Searching crystals that contain phosphorus for a target band gap

The question is which of 14 crystals that contain phosphorus comes within 0.100 eV of a band gap of 1.394 eV. Calculations with G0W0@PBE in VASP check one candidate at a time. All structures were relaxed with PBE before these calculations.

The mean atomic mass of each candidate, known beforehand, appears below.

```
candidate          mean atomic mass (u)
Ti2AlPt2P (R3m)                    90.6
AlGa3As2P2 (Amm2)                  56.0
Al3BP4 (P-43m)                     27.0
LiCdPO4 (I-4)                      30.6
Ga4AsP3 (Amm2)                     55.8
NaLaPI (P4/mmm)                    79.9
Al3SbP2 (Imm2)                     44.1
Ga5As2P3 (R3m)                     59.1
Al2Ga3As4P (Cm)                    59.4
InPS4 (I-4)                        45.7
BaLiP (P-6m2)                      58.4
Al2Ga4Sb3P3 (Cm)                   65.9
Al5InP6 (Cm)                       36.3
Al4As3P (R3m)                      45.5
```

Among crystals that contain phosphorus, earlier results show that a higher mean atomic mass mostly goes with a smaller band gap. This guides the choice.

The candidate NaLaPI goes first and gives 0.351 eV. The value is too low. Next comes Al2Ga4Sb3P3, with a lower mean atomic mass of 65.9 u, and it gives 0.719 eV. From a straight line through the last two points, the target falls at a mean atomic mass of about 40.2 u. We take Al3SbP2 (44.1 u), the nearest one left, and get 1.459 eV. This crystal meets the target of 1.394 eV. The search ends after three runs.